For VCu3Se2S2 (Cmm2), the aim is a strain normal to the plane of -1.7 % within 0.2 %, reached by varying the biaxial strain in the (010) plane. The runs use PBE in VASP. Calculations are available only at the settings -2.4, -1.2, +1.2 and +2.4 %.

A first calculation at -1.2 % yields 0.9 %.

The value obtained so far is too high. Since a crystal that is stretched in a plane usually gets thinner across it, the next run uses +1.2 %, which gives -0.8 %.

A straight line through the last two runs reaches the target at about +2.5 %. The nearest available setting is +2.4 %, which gives -1.6 %.

The result therefore matches the target of -1.7 % within the tolerance, and no further runs are needed.